### Finding the strain along [0001] under uniaxial stress at which Si3Ge5 (R3m) reaches a given band gap

At what strain along [0001] under uniaxial stress does the band gap of Si3Ge5 (R3m) reach 0.369 eV, within 0.006 eV? To be settled by PBEsol calculations in VASP. Possible settings for the runs: 0, +0.75, +1.5 and +2.25 % only.

The first calculation, at 0 %, comes out at 0.431 eV. An end setting was used first and its value is too high. Only one side is left to search, and +1.5 % comes next, with 0.373 eV. Inside the tolerance, so search finished. Total: two runs.